Locating the strain along [010] under uniaxial stress that yields the required volume per atom in Al5GaInAs7 (Cm)

The aim is to find the strain along [010] under uniaxial stress at which the volume per atom of Al5GaInAs7 (Cm) reaches 24.56 Å³, to within 0.03 Å³. This is determined from calculations with PET-OMat-S in UPET. Results can only be obtained for -2, -1, 0, +1 and +2 %.

At 0 %, the first calculation gives 24.34 Å³. At this stage the result is too low. It is known that stretching a crystal usually gives it more volume, so the search moved to +1 %, which gave 24.46 Å³. The last two runs, joined by a straight line, reach the target at approximately +1.8 %. The next run is therefore at +2 %, which gives 24.58 Å³. As this is within the tolerance around the target, the search ends.